For InPd2Ge (C222), the pressure giving a volume per atom of 16.51 Å³, to within 0.06 Å³, was sought through a series of calculations with r2SCAN in VASP. At no setting other than 0, 2.5, 5, 7.5 and 10 GPa was a run possible.

Starting at 0 GPa, the calculation returned 17.43 Å³. The value so far was too high. Since pressure lowers the volume per atom, the next run used 2.5 GPa, which gave 17.04 Å³. From the last two runs, a linear estimate placed the target at roughly 5.9 GPa. The nearest setting available was 5 GPa, which gave 16.70 Å³. The straight line through the two most recent results crossed the target near 6.4 GPa. At 7.5 GPa, the nearest available setting, the result was 16.40 Å³. Neither 5 GPa nor 7.5 GPa gave a result within the tolerance, although the two settings were neighbours and their results enclosed the target of 16.51 Å³. Of the two, 7.5 GPa was closer, with 16.40 Å³. The target would have been reached at about 6.6 GPa on a straight line between them.